Calculations with LDA, done in Elk 10.4.9, are used to find the pressure at which the band gap of Na3SbSe4 (I-43m) comes to 0.67 eV, within a tolerance of 0.01 eV. Before these calculations, all structures were relaxed with PBEsol. For reference, the available settings are 0, 1.5, 3, 4.5 and 6 GPa, and no others.

The search starts at 0 GPa, with a result of 0.77 eV. A value above the target at the outermost setting leaves settings on one side only. The next, 3 GPa, yields 0.60 eV. A straight line through the last two runs reaches the target at about 1.8 GPa. The nearest available setting is 1.5 GPa, which gives 0.67 eV. The value is now close enough to 0.67 eV, and the search ends after three runs.